The question considered here is which share of Mg replaced by Cd brings the maximum zone-centre vibration frequency of Mg2ZnO3 (C2/m) to 466.0 cm⁻¹, to within 5.0 cm⁻¹. It is answered by calculations in MACE with MACE-MPA-0. Runs were possible at 25, 50, 75 and 100 % only, and the discussion below is confined to these settings.

The first calculation, at 50 %, gives 491.3 cm⁻¹. As the value exceeds the target and the direction of change is not yet known, a second run is carried out at 100 %. It gives 430.1 cm⁻¹.

The straight line defined by the last two results crosses the target at roughly 71 %. The run at 75 %, the nearest setting, gives 468.8 cm⁻¹. With this result, the target of 466.0 cm⁻¹ is met within the tolerance, and the search concludes after three runs.